I ask which of 9 films that contain arsenic has an ionisation energy of 5.95 eV, within 0.03 eV, and calculate the ionisation energy one candidate at a time with PBE+D3(BJ) in VASP. The geometries come from an earlier relaxation with r2SCAN, not from the method used for the properties.

The band gap of each candidate is known from earlier calculations and is listed in the table below.

```
candidate         crystal structure    film  band gap (eV)
Al5AsP4(100)                   Imm2   3.9 Å           2.25
AlGaInAs3(11-20)               P3m1   4.1 Å           1.76
Al5SbAs3P(11-20)                R3m   4.0 Å           1.94
Ga2BAs3(11-20)                 P3m1   3.9 Å           1.66
GaInAs2(11-20)                  R3m  10.4 Å           0.80
Al4Sb3As(11-20)                 R3m  10.7 Å           0.61
GaAs(11-20)                wurtzite  10.2 Å           1.26
AlGaIn4As6(010)                  Cm  18.9 Å           0.52
AlGa2Sb2As(010)                Imm2   8.6 Å           0.71
```

I guide the selection by a trend seen in earlier results for films that contain arsenic: a larger band gap mostly comes with a higher ionisation energy. I start with AlGaInAs3(11-20), whose ionisation energy comes out as 5.34 eV. The result falls short of the target. I therefore choose Al5AsP4(100), whose band gap is larger at 2.25 eV, and obtain 5.96 eV. The value agrees with 5.95 eV within the tolerance, so this crystal is the answer to the search.